We search among 10 crystals that contain germanium for one with a minimum direct gap of 1.0 eV within 0.1 eV, computing one candidate at a time with PW91 in SIESTA 5.4.2. We first relax all structures with PBE and then run the calculations on them. The candidates and their known mean atomic mass are:

```
candidate	structure	mean atomic mass (u)
Si4Ge	R3m	36.99
Sc2Ge2Te4S	Cm	86.40
Si5Ge	P3m1	35.51
SiGeO4	F-43m	27.45
Ge2N2O	Cmc2_1	37.85
Ba6SiGeI4	Fdd2	119.36
Si9Ge5	Cm	43.99
Si2Ge3PbN8	Pm	42.38
GeSn3O8	Pmmm	46.40
SiGe2	Pmn2_1	57.78
```

Among crystals that contain germanium, a higher mean atomic mass has mostly gone together with a smaller minimum direct gap in earlier results, and the search makes use of this.

For Ge2N2O, the first candidate, we obtain a minimum direct gap of 2.6 eV. To lower the result, we pick SiGe2, whose mean atomic mass is higher at 57.78 u. The calculation gives 0.7 eV. From a linear estimate through the last two points, the target lies at a mean atomic mass of about 54.63 u. GeSn3O8, at 46.40 u, comes closest and returns 0.3 eV. The rule of thumb fails for GeSn3O8, so more than the mean atomic mass matters here. We go on with the search. To raise the result, we pick Si2Ge3PbN8, whose mean atomic mass is lower at 42.38 u. The calculation gives 1.3 eV. This is too high, so we take a crystal with a higher mean atomic mass next: Si9Ge5, whose mean atomic mass is 43.99 u. It gives 1.0 eV. This crystal matches the target of 1.0 eV, and the search stops after five runs.